### Screening of crystals of four elements for shear modulus

Among 15 crystals of four elements, a crystal is sought whose shear modulus equals 56.48 GPa, within 4.00 GPa. Each candidate is calculated in turn with PET-OMat-S in UPET 0.3.1. Earlier calculations give the mean nearest-neighbour distance of each candidate, as listed below.

```
candidate    structure  mean nearest-neighbour distance (Å)
Hf2Ti2CrC5        R-3m                                2.190
CoCuAgSn          Pmmm                                2.677
AlIn2SbP2         I4mm                                2.616
Mg2ZnNiSn2         R3m                                2.644
ScCo3Rh3P4          Pm                                2.288
MgAu2SiS4       Pmn2_1                                2.242
Li2IrOsO6           R3                                1.934
Nb2V3WC3            R3                                2.081
ZrTi2VSi4         Pmmm                                2.611
Cs3SbAsCl9        P3m1                                2.802
Sc4Al2InN7         R3m                                2.193
Al2InAsP2         Imm2                                2.432
Zn3PtTeSe3      P4/mmm                                2.719
Zn2Cd6Se5S3         Cm                                2.540
TiSnP2N6          Imm2                                1.721
```

For crystals of four elements, earlier results indicate that the shear modulus is mostly lower where the mean nearest-neighbour distance is larger. This trend guides the choice.

1. Calculation begins with Zn2Cd6Se5S3, which gives 17.93 GPa.
2. Since the result falls short of the target, the next candidate is ScCo3Rh3P4, with a smaller mean nearest-neighbour distance of 2.288 Å. Its result is 55.33 GPa.

Since its value falls within the tolerance, this crystal is the one sought.